The aim is to find which of 11 crystals of space group P4/nmm has a maximum zone-centre phonon frequency without LO shift of 535.05 cm⁻¹ to within 8.00 cm⁻¹. Candidates are taken one at a time and calculated with MACE-MPA-0+D3(BJ) in MACE. The table below lists the mean atomic mass of each candidate, which is already known.

| candidate | mean atomic mass (u) |
|---|---|
| Sb2Se2O | 83.5 |
| BiBrO | 101.6 |
| BiClO | 86.8 |
| ZnSnO2 | 54.0 |
| YBiS2O | 75.6 |
| ScBiS2O | 66.8 |
| Na2InH4ClO4 | 22.0 |
| ZrSiS | 50.5 |
| As2Se2O | 64.8 |
| SrSnBr4 | 87.7 |
| ZnSn2O3 | 58.5 |

In crystals of space group P4/nmm, as earlier results show, the maximum zone-centre phonon frequency without LO shift mostly decreases as the mean atomic mass becomes higher. This served as our guide in the search.

Our first candidate, As2Se2O, gives a maximum zone-centre phonon frequency without LO shift of 418.60 cm⁻¹. Too low, so we move to a lower mean atomic mass. The candidate ZnSn2O3 has 58.5 u and gives 522.05 cm⁻¹. The next candidate is chosen with a straight line through the last two results, which meets the target at a mean atomic mass of about 57.7 u. This is closest to ZnSnO2 (54.0 u), which gives 530.63 cm⁻¹. This is the crystal we were looking for, so the search ends here.